Which of 11 crystals that contain selenium has a band gap of 0.722 eV, within 0.070 eV? Candidates were calculated one at a time with LDA in CP2K 2026.2.

For each candidate the formation energy was known from earlier calculations, as listed in the following table.

| candidate | structure | formation energy (eV/atom) |
|---|---|---|
| In4SeS3 | Pm | -0.6036 |
| GaAg2BSeS3 | P1 | -0.4417 |
| MgZnSeS | R3m | -1.0495 |
| TiMoTeSe2S | Pm | -0.8223 |
| GaSe | zinc blende | -0.1721 |
| Sn2Pb3Te3SeS | C2 | -0.3695 |
| Zn6Te5Se | P3m1 | -0.4530 |
| Bi4Te3Se3 | C2/m | -0.2375 |
| Mo3Se5S | Cm | -0.7512 |
| Zn2SnSeS2 | Imm2 | -0.4783 |
| Na4SeSO8 | F222 | -1.7589 |

Previous results for crystals that contain selenium indicated that the band gap mostly fell as the formation energy rose, those with a higher formation energy having a smaller band gap. The search followed this.

1. The first candidate was Bi4Te3Se3, with a band gap of 0.000 eV.
2. This was too low, so a crystal with a lower formation energy came next: Zn2SnSeS2, whose formation energy was -0.4783 eV/atom. It gave 0.000 eV.
3. The value was below the target. A lower formation energy was needed, and Mo3Se5S, at -0.7512 eV/atom, gave 0.727 eV.

The crystal sought had been found, after three runs.